Search for the strain along [100] under uniaxial stress that brings the band gap of Zr2HfTiO8 (Pm) to 3.57 eV, within 0.01 eV. The values are calculated with PBE+U in VASP. A relaxation with PBEsol preceded these calculations. Runs can be made only at 0, +1.2, +2.4 and +3.6 %. Settings in between cannot be run.

At 0 %, the first run gives 3.63 eV.

A value that is too high at an end setting leaves one direction open. The search takes that direction. +1.2 % gives 3.60 eV.

The last two runs define a straight line. It hits the target near +2.4 %. The run at +2.4 %, the nearest setting, gives 3.57 eV.

The target was 3.57 eV. This result is within the tolerance, so the search ends.